Problem: find the biaxial strain in the (001) plane for which the mean nearest-neighbour distance of Fe3NiB2 (Cmcm) is 2.1335 Å, within 0.0002 Å. Method: calculations with PET-OMat-S, carried out in UPET 0.3.1. The available settings are -2, -1, 0, +1 and +2 %, and no other values can be run.

The first run, at 0 %, gives 2.1340 Å.

It is known that stretching a crystal usually moves its atoms apart. Since the value so far is too high, this points the search toward -1 %, and that setting gives 2.1332 Å.

The closest result is the one for -1 %, at 2.1332 Å, but it is still outside the tolerance. The target of 2.1335 Å lies between the results for the neighbouring settings -1 % and 0 %, and a straight line between those two results reaches it at about -0.6 %.